**The pressure at which Al2Ga2AsP3 (Pm) attains a given change in volume per atom**

The task is to find the pressure that brings the change in volume per atom of Al2Ga2AsP3 (Pm) to -1.529 %, within 0.100 %, with GFN1-xTB calculations in tblite. Runs could be performed at 0.5, 1, 1.5 and 2 GPa and at no other settings.

The first run, at 2 GPa, gives -2.812 %. The first run, at the extreme end of the available settings, gives a value below the target, so only the settings on one side remain. The next is 1.5 GPa, which gives -2.173 %. Drawn through the last two runs, a straight line meets the target at about 1.00 GPa. The next run is at 1 GPa, the nearest setting, and gives -1.496 %. This falls within the tolerance, which concludes the search.